Which of 10 crystals that contain magnesium has an effective electron mass of 0.6 mₑ, within 0.1 mₑ? The effective electron mass is calculated for one candidate at a time with r2SCAN in VASP 6.6.1. All structures were taken from an earlier relaxation with PBE. Each candidate's minimum direct gap is already available from earlier calculations, as shown here.

```
candidate	minimum direct gap (eV)
MgGeO2 (P3m1)	1.9
MgTa2SnO8 (Amm2)	2.8
Mg2ZrGeO6 (R3)	4.7
Mg2Te3C2O3 (C2)	1.5
MgZn2CdO4 (P3m1)	0.8
MgCd4O5 (R3m)	0.3
MgSn4O5 (R3m)	0.6
Mg2HfTiO6 (P4/mmm)	1.8
Mg5Se3S2 (I-4m2)	3.3
LiMgP (P-62m)	1.1
```

The choice follows a trend from earlier results for crystals that contain magnesium: where the minimum direct gap is larger, the effective electron mass is mostly larger as well.

MgCd4O5 is calculated first and gives 0.1 mₑ.

The value is too low. Moving to a larger minimum direct gap, we take MgTa2SnO8, whose minimum direct gap is 2.8 eV, and obtain 1.1 mₑ.

Drawing a straight line through the last two points gives a minimum direct gap of about 1.5 eV for the target. Mg2Te3C2O3, with 1.5 eV, is the nearest remaining candidate and gives 0.4 mₑ.

A linear estimate from the last two results places the target near a minimum direct gap of 1.9 eV. The closest candidate left is MgGeO2, at 1.9 eV, which yields 0.6 mₑ.

This meets the target: MgGeO2 gives 0.6 mₑ, found after four runs.